Which thickness of a film with (11-20) faces brings Al2SbP (R3m) to the wanted electron affinity?

We calculate the electron affinity of Al2SbP (R3m) with r2SCAN+D3(BJ) in the unnamed plane-wave code at several values of the thickness of a film with (11-20) faces, and stop when it reaches 4.99 eV within 0.04 eV. We restrict the search to 6.2, 10.3, 14.4 and 18.5 Å, since the setup allows runs at these settings only.

The first result is 4.44 eV, at 10.3 Å. Too low so far. To learn which way to go, we add a run at 14.4 Å, which gives 4.37 eV. That step moves away from the target. We therefore try 6.2 Å, on the other side, and get 4.97 eV. This lies within the tolerance, and the search closes after three runs.